Which biaxial strain in the (111) plane gives CsSnBr3 (cubic perovskite) the wanted volume per atom

The question is at which biaxial strain in the (111) plane the volume per atom of CsSnBr3 (cubic perovskite) reaches 38.423 Å³, within 0.050 Å³. I answered it with PBEsol calculations in the unnamed plane-wave code. The set of possible settings is fixed: -1.2, 0, +1.2 and +2.4 %.

At 0 %, the first calculation gives 38.077 Å³. So far the value is too low. The next setting follows from the fact that stretching a crystal usually gives it more volume, which points to +2.4 %. Its result is 38.710 Å³. Drawing a straight line through the last two results gives roughly +1.3 %. The next run is at +1.2 %, the nearest available setting, and gives 38.392 Å³. The value is acceptably close to 38.423 Å³, so no further runs are needed.

The table below lists every run from the steps above in chronological order.

```
strain (%)  volume per atom (Å³)
0                         38.077
2.4                       38.710
1.2                       38.392
```